At which biaxial strain in the (010) plane does the volume per atom of CoNi3Si3Ge (Pm) come to 12.43 Å³, within 0.01 Å³? We answer this with MACE-MPA-0 calculations in MACE. Runs are available at 0, +1, +2 and +3 % and at no other setting.

The search begins at 0 %, which gives 12.33 Å³. The value so far is too low. Since stretching a crystal usually gives it more volume, the search moves to +2 %, which gives 12.43 Å³. With this the search reaches 12.43 Å³ within the tolerance and stops.